Target: a mean nearest-neighbour distance of 2.2189 Å for ZrMoN2 (P-3m1), within 0.0020 Å. Parameter: biaxial strain in the (11-20) plane. Method: PBEsol in the unnamed code. Only the settings -1.5, 0, +1.5 and +3 % can be run.

The search starts at 0 %, with a result of 2.2060 Å. The last value is too low. Because stretching a crystal usually moves its atoms apart, the search moves to +3 %. The result there is 2.2332 Å. The linear estimate is +1.4 %. The next run is therefore at +1.5 %, and it gives 2.2193 Å. This is within the tolerance, and the search ends.